The aim was a formation energy of -0.013 eV/atom for Ga3InSb3P (R3m), with a tolerance of 0.007 eV/atom, reached by varying the share of Sb replaced by Bi. All runs were done in VASP at the PBE level. Runs were available for 0, 33.3, 66.7 and 100 %, and only for these.

Starting at 66.7 %, the calculation returned -0.051 eV/atom. The first value fell short of the target, and a second run at 100 % was needed to find the direction. It gave -0.009 eV/atom. The result lay within the tolerance of the target, so no further runs were made. By interpolating between the runs, the setting for exactly -0.013 eV/atom was estimated at about 96.8 %.